At what biaxial strain in the (010) plane does the band gap of Cd5SeS4 (Cm) reach 2.439 eV, within 0.010 eV? Calculations with PBE0@PBE in GPAW are used to answer this. Structural relaxation had been carried out earlier with r2SCAN. Runs can be performed only at 0, +1, +2 and +3 %.

The first calculation, at +3 %, yields 2.152 eV. The search began at the end of the range. That first value was too low. So the remaining settings all lie on one side. Next comes +2 %, which gives 2.259 eV. A straight line through the last two runs reaches the target at about +0.3 %. The nearest available setting, 0 %, gives 2.443 eV. That result lies within the tolerance, and the search is complete.